Search of crystals that contain germanium for a wanted volume per atom

Here the task is to pick, out of 8 crystals that contain germanium, one whose volume per atom is 21.063 Å³, within 0.200 Å³. Each candidate is run separately with HSE12s in the unnamed code. Each candidate's mean atomic mass is already available and listed here.

| candidate | structure | mean atomic mass (u) |
|---|---|---|
| Si4GeC3 | P-43m | 28 |
| Zn2Ge3 | C2/m | 70 |
| Al2Ge3 | Fmmm | 54 |
| SiGe | zinc blende | 50 |
| Si4Ge3C | P-43m | 43 |
| Si2GeC | P-4m2 | 35 |
| Cd2Ge3 | C2/m | 89 |
| Mg2Ge3 | C2/m | 53 |

Among crystals that contain germanium, a higher mean atomic mass mostly goes with a larger volume per atom, at least in earlier results. That is a useful guide here.

For Si4GeC3, the first candidate, the calculation gives 12.531 Å³. That is too low, so a crystal with a higher mean atomic mass comes next: Zn2Ge3, whose mean atomic mass is 70 u. It gives 18.003 Å³. Too low. Moving to a higher mean atomic mass, the next candidate is Cd2Ge3 at 89 u, giving 21.099 Å³. It falls within the tolerance, so the crystal has been found.